The aim is to find, among 13 crystals of two elements, one with a Young's modulus of 589.37 GPa to within 20.00 GPa. Each candidate was calculated in turn with r2SCAN in VASP 6.6.1. From earlier calculations, the candidates have the following volumes per atom:

| candidate | structure | volume per atom (Å³) |
|---|---|---|
| ZrSi | Pnma | 17.7 |
| ScPt3 | Cu3Au type | 15.8 |
| TiAs | NiAs type | 17.7 |
| TiB2 | P6/mmm | 8.5 |
| AlSb | Pa-3 | 27.1 |
| AuSi | NiAs type | 17.9 |
| AlNi | R-3m | 12.2 |
| Be2Ge | antifluorite | 12.8 |
| ReO3 | ReO3 type | 13.4 |
| Al2Co | antifluorite | 14.7 |
| CrSi2 | P6_222 | 11.6 |
| AlRu | CsCl type | 13.3 |
| NbIr3 | Cu3Au type | 14.9 |

For crystals of two elements, earlier results show that a larger volume per atom mostly goes with a lower Young's modulus. The choice of candidate follows this.

For ZrSi, the first candidate, the Young's modulus is 243.49 GPa. That is too low, so next is a crystal with a smaller volume per atom: TiB2, at 8.5 Å³. It gives 597.78 GPa. This is the crystal sought, so the search ends here.